What we want is the biaxial strain in the (0001) plane at which AlCuO2 (R-3m) has a lattice thermal conductivity at 300 K of 61 W/(m K), give or take 1 W/(m K). To find it, we run PBEsol calculations in Quantum ESPRESSO 7.5. The runs available to us cover -0.5, 0, +0.5 and +1 %, and nothing in between.

Starting with −0.5 %, the result is 66 W/(m K). Look at where we started: an end of the range, and the value was already too high. Only one direction is left, so we go to 0 %, which gives 61 W/(m K). Close enough to 61 W/(m K), and the search ends after two runs.